## Adjusting the pressure to reach a set density in MgZnSe2 (R3m)

To establish the pressure that gives MgZnSe2 (R3m) a density of 4.320 g/cm³ (tolerance 0.020 g/cm³), a series of r2SCAN calculations was performed with VASP. Runs are available at 0, 1.5, 3, 4.5 and 6 GPa and at no other settings.

We began at 0 GPa, which yielded 4.206 g/cm³. The value obtained so far was too low. Since pressure raises the density, the next run used 1.5 GPa, which gave 4.314 g/cm³. The result is within the tolerance, and no further runs were needed. In total the search took two runs.